At which thickness of a film with (0001) faces does the density of states near the Fermi level of Li3Ga2 (R-3m) come to 0.35 states/eV per atom, within 0.01 states/eV per atom? Calculations with PBEsol in VASP answer the question. The data set contains runs at 4.6, 9.2, 13.8 and 18.4 Å only.

A first run at 4.6 Å returns 0.52 states/eV per atom. A value that is too high at the outermost setting leaves only one direction open. The search therefore tries 13.8 Å next and obtains 0.41 states/eV per atom. That step points the right way but falls short, so we go further, to 18.4 Å, which yields 0.35 states/eV per atom. This meets the target. The answer is 18.4 Å, which gives 0.35 states/eV per atom.